The question is which biaxial strain in the (111) plane gives HfTa3C4 (Pm-3m) a density of 13.49 g/cm³, to within 0.03 g/cm³, and it is answered by RPBE calculations in GPAW. Here the available settings are 0, +1, +2 and +3 %, and results exist for no others.

The search opens with a run at 0 %, which gives 13.66 g/cm³.

We know that stretching a crystal usually lowers its density. With the value so far too high, this tells us to continue with +2 %, and that run yields 13.30 g/cm³.

Taking the last two runs as points on a straight line puts the target at roughly +0.9 %. Running at +1 %, as near to that as the settings allow, gives 13.48 g/cm³.

Since this lies within the tolerance of the target value, we stop here, having made three runs in total.

For reference, all of these runs are collected in the following table in the order they were made.

```
strain (%)  density (g/cm³)
0                     13.66
2                     13.30
1                     13.48
```